# Which thickness of a film with (0001) faces gives Li3Al2 (R-3m) the right work function

At which thickness of a film with (0001) faces does Li3Al2 (R-3m) reach a work function of 4.239 eV, within 0.008 eV? We answer that by running r2SCAN calculations in VASP 6.6.1. The geometries come from an earlier relaxation with PBE. Keep in mind that the choices are 4.7, 9.4, 14.1 and 18.8 Å. We can't do a run at any other setting.

First try: 18.8 Å, which gives 4.296 eV. Here the first run already used the outermost setting and landed too high. With only one side left to try, we take 14.1 Å, and the result is 4.258 eV. That moved us toward the target but not all the way, so we push on to 4.7 Å. It gives 2.755 eV. With the target between the runs at 4.7 Å and 14.1 Å, 9.4 Å is the natural next step. It gives 4.238 eV. This result meets the target within the tolerance, and with four runs made, we're finished.

Putting all of those runs in one place, in order, gives the following table.

```
thickness (Å)	work function (eV)
18.8	4.296
14.1	4.258
4.7	2.755
9.4	4.238
```